A search among crystals that contain manganese for a given mean nearest-neighbour distance

Which of 12 crystals that contain manganese has a mean nearest-neighbour distance of 2.6263 Å, to within 0.0400 Å? To answer this, candidates are calculated one after another with SevenNet-l3i5, using SevenNet 0.13.0.

For all candidates the mean atomic mass is available in advance. The values are as follows.

```
candidate       structure  mean atomic mass (u)
MnCd            CsCl type                 83.67
Mn2Zn2Te3Se          P3m1                 87.80
MnFe            CsCl type                 55.39
NaMnP              P4/nmm                 36.30
Mn2As              P4/nmm                 61.60
Ti2MnCdO6             R-3                 35.91
MnCoMo2Ge2           P3m1                 75.17
MnAl2FeF10           C2/m                 25.34
MnCoSe       half-Heusler                 64.28
MnMo                 R-3m                 75.44
MnZn            CsCl type                 60.16
MnHg            CsCl type                127.76
```

Within crystals that contain manganese, earlier results suggest that the mean nearest-neighbour distance is mostly larger where the mean atomic mass is higher. The candidates are chosen with this in mind. The search started from MnCd, for which the calculated mean nearest-neighbour distance is 2.8460 Å. As the value is too high, the search moved to a lower mean atomic mass, taking MnCoSe (64.28 u). The outcome was 2.4371 Å. A straight line through the last two results places the target at a mean atomic mass of about 73.25 u. Of the remaining candidates, MnCoMo2Ge2 comes nearest, at 75.17 u, and it gave 2.4917 Å. Because the result is too low, a candidate with a higher mean atomic mass followed, namely MnMo with 75.44 u. The calculated value is 2.6326 Å. As this agrees with the target of 2.6263 Å, the crystal in question is the one sought, found after four runs.